Using PET-OMAD-S in UPET, the biaxial strain in the (0001) plane was adjusted from run to run to bring the volume per atom of AlCuO2 (R-3m) to 10.12 Å³, within 0.04 Å³. The available settings are limited to -2.4, -1.2, 0, +1.2 and +2.4 %.

The search begins at -2.4 %, which yields 9.52 Å³.
It is known that stretching a crystal usually gives it more volume. As the value at this point was too low, -1.2 % was chosen next and returned 9.72 Å³.
Drawing a straight line through the last two results puts the target near +1.2 %. At +1.2 %, the nearest setting available, the value is 10.12 Å³.
This is within the tolerance of the target, so the search ends here.